Find the strain along [0001] under uniaxial stress for which the band gap of Si3N4 (P31c) equals 4.59 eV, within 0.01 eV. The calculations use PW91 and run in SIESTA 5.4.2. The atomic positions and cells had already been relaxed with PBEsol. The runs can be done at -1.5, -1, -0.5 and 0 %. No other settings are possible.

Start with −1.5 %. The calculation returns 4.44 eV.

The first run used a setting at one end of the range, and its value is too low. Only settings on one side remain. The next run uses −1 %. It gives 4.50 eV.

The direction was right. The step was too small. A run at −0.5 % gives 4.57 eV.

This is closer, but the target is not yet reached. We go further, to 0 %. There we get 4.63 eV.

The settings −0.5 % and 0 % are neighbours. The target 4.59 eV lies between their results, but neither result is within the tolerance. The closest is −0.5 %, with 4.57 eV. A straight line between the two results reaches the target at about −0.33 %.